Target: a band gap of 0.64 eV for Ge3SnSe3S (Pm), to within 0.01 eV, by varying the strain along [001] under uniaxial stress. Calculations were done with rev-vdW-DF2 in VASP 6.6.1. Calculations can only be run at the following settings: -1.5, 0, +1.5 and +3 %.

A first calculation at 0 % yields 0.61 eV. That is too low, and one run does not show which way to go, so we tried +1.5 % next, which gives 0.55 eV. The result moved away from the target, so the next run is at -1.5 %, in the opposite direction, giving 0.64 eV. Close enough to 0.64 eV, so the search is complete.